**Target uniaxial stress for Cr2FeO4 (spinel): scan of strain along [110] under uniaxial stress**

Sought: the strain along [110] under uniaxial stress at which Cr2FeO4 (spinel) has a uniaxial stress of 4.0 GPa, within 0.4 GPa. Calculations with PBEsol in the unnamed code. Only the settings -2, -1, +1 and +2 % are available for runs.

First run at +1 % gives 2.0 GPa. +2 % comes next, because the value is too low and more stretching needs more tensile stress. It yields 3.9 GPa. That matches 4.0 GPa within tolerance, and the search stops here, after two runs.